**Determination of the share of Al replaced by In yielding a specified density for AlN (wurtzite)**

The question is at which share of Al replaced by In the density of AlN (wurtzite) comes to 6.965 g/cm³, within 0.200 g/cm³. It was answered by calculations with r2SCAN+D4 using the unnamed code. The settings available for the runs are limited to 0, 25, 50, 75 and 100 %.

A first run was made at 50 % and gave 5.544 g/cm³.

As the value was too low and the direction of change was not yet known, a second run was made at 25 %. It gave 4.535 g/cm³.

According to a straight line through the two latest results, the target lies at about 85 %. At 75 %, the nearest possible setting, 6.310 g/cm³ was obtained.

By a linear estimate, the target is reached at about 93 %. The run at the nearest setting, 100 %, yielded 6.917 g/cm³.

The target of 6.965 g/cm³ was thus met within the tolerance, and no further runs were made.